## Target mean nearest-neighbour distance of Si4GeSnC2 (Pm): search over biaxial strain in the (100) plane

At which biaxial strain in the (100) plane does the mean nearest-neighbour distance of Si4GeSnC2 (Pm) reach 2.0008 Å, within 0.0020 Å? This is determined by calculations with PBEsol in VASP. No settings other than 0, +1.5, +3 and +4.5 % were considered in the calculations.

The first run, at 0 %, gives 1.9651 Å. The next run used +1.5 %, which gave 1.9750 Å. This setting was chosen on the side indicated by physics, since stretching a crystal usually moves its atoms apart and the preceding value was too low. By a linear estimate from the last two runs, the target lies at about +5.4 %. The run is made at the nearest available setting, +4.5 %, and gives 2.0016 Å. This value lies within the tolerance, so the search was concluded after three runs.